# Search of crystals that contain aluminium for a given maximum zone-centre phonon frequency without LO shift

PBE calculations in VASP 6.6.1, one candidate at a time, seek a maximum zone-centre phonon frequency without LO shift of 644.9 cm⁻¹ (within 20.0 cm⁻¹) among 10 crystals that contain aluminium. The table lists the volume per atom of each candidate, as obtained in earlier calculations.

| candidate | structure | volume per atom (Å³) |
|---|---|---|
| Mg4Al6SO12 | I-43m | 13.9 |
| RbAlF4 | P4/mbm | 14.5 |
| Al2GaBN4 | P3m1 | 9.8 |
| AlGa2Sb3 | Imm2 | 30.1 |
| AlGaAg2S4 | I-4 | 21.9 |
| InAlSb2 | P-4m2 | 33.2 |
| NbAlCoNi | P4mm | 13.0 |
| TiTaAl2 | I4/mmm | 16.4 |
| TaAlCu2 | P4mm | 14.3 |
| VAlC2 | R3m | 11.9 |

Earlier results for crystals that contain aluminium show that a larger volume per atom mostly goes with a lower maximum zone-centre phonon frequency without LO shift. This guides the choice among the candidates.

TiTaAl2 comes first and gives 313.7 cm⁻¹.

The result is too low, so Al2GaBN4 follows, with a smaller volume per atom of 9.8 Å³. It yields 1078.8 cm⁻¹.

A straight line through the last two results puts the target at a volume per atom of about 13.5 Å³. Of those left, Mg4Al6SO12 comes nearest (13.9 Å³) and gives 814.3 cm⁻¹.

By a straight line through the last two results, the target lies at a volume per atom of about 16.5 Å³. RbAlF4 (14.5 Å³) is nearest and yields 643.3 cm⁻¹.

RbAlF4 meets the target of 644.9 cm⁻¹ with 643.3 cm⁻¹, after four runs.